Search over biaxial strain in the (001) plane for a target minimum direct gap in ScInSiGeO7 (P1)

The objective was a minimum direct gap of 3.40 eV (tolerance 0.01 eV) for ScInSiGeO7 (P1), adjusted through the biaxial strain in the (001) plane. Runs were done in the unnamed code with PBEsol. Runs were restricted to -2.4, -1.2, 0, +1.2 and +2.4 %.

The first run, at 0 %, gave 3.34 eV. The first value was below the target. A probe at +2.4 % was made next and yielded 3.17 eV.

A straight-line estimate through the last two results gave roughly -0.8 %. Rounded to the nearest available setting, -1.2 %, this yielded 3.38 eV. The step had not gone far enough. Going on to -2.4 % gave 3.40 eV. The tolerance was met, and the search ended here.